Which of these 8 crystals that contain chromium has a minimum direct gap of 1.888 eV, within 0.070 eV? We find out by calculating minimum direct gap for one candidate after another with r2SCAN in VASP. The atomic positions and cells were relaxed with PBEsol first.

We already have the mean atomic mass for every candidate, listed below.

| candidate | structure | mean atomic mass (u) |
|---|---|---|
| CrPbO4 | Pnma | 54 |
| LiCr4AsO8 | I-4m2 | 30 |
| MgCrO4 | Cmcm | 23 |
| Mn3CrAgO8 | C2/m | 35 |
| LiCr4BiO8 | I-4m2 | 39 |
| LiCr4SbO8 | I-4m2 | 33 |
| CaCrO4 | I4_1/amd | 26 |
| Cr2WSi6 | C222 | 51 |

Looking at earlier results for crystals that contain chromium, we see that a higher mean atomic mass usually comes with a smaller minimum direct gap. That tells us where to look. The first candidate is CaCrO4, which gives 2.451 eV. Too high. Next is Mn3CrAgO8, whose mean atomic mass is higher at 35 u, and it gives 0.783 eV. Fitting a straight line through the last two results, we'd want a mean atomic mass of roughly 29 u. LiCr4AsO8 comes closest among the rest at 30 u. It gives 1.888 eV. We can stop here. LiCr4AsO8 has 1.888 eV, which meets the target of 1.888 eV, after three runs.